# Picking one crystal from crystals that contain strontium by its elastic constant C12

The question is which of 10 crystals that contain strontium reaches an elastic constant C12 of 16 GPa, within 4 GPa. Candidates are calculated one after another using r2SCAN in VASP.

The candidates, with mean nearest-neighbour distance as known from earlier calculations:

```
candidate	structure	mean nearest-neighbour distance (Å)
SrBr2	fluorite	3.2081
SrPd2	cubic Laves	2.9419
SrS	rock salt	3.0240
Sr2InSbO6	P4/mmm	2.1471
SrO	rock salt	2.5847
SrCaTe2	P4/mmm	3.2804
Sr3AsBr3	Pm-3m	3.1284
SrPd2O6	P-31m	2.0221
SrNi2O6	P-31m	1.9056
SrTe	rock salt	3.3559
```

The choice follows earlier results for crystals that contain strontium: those with a larger mean nearest-neighbour distance mostly have a lower elastic constant C12. A first calculation for Sr3AsBr3 gives 9 GPa. That is below the target, so the next candidate should have a smaller mean nearest-neighbour distance: SrS, whose mean nearest-neighbour distance is 3.0240 Å. It gives 19 GPa. Found after two runs: this crystal is within the tolerance of the target value.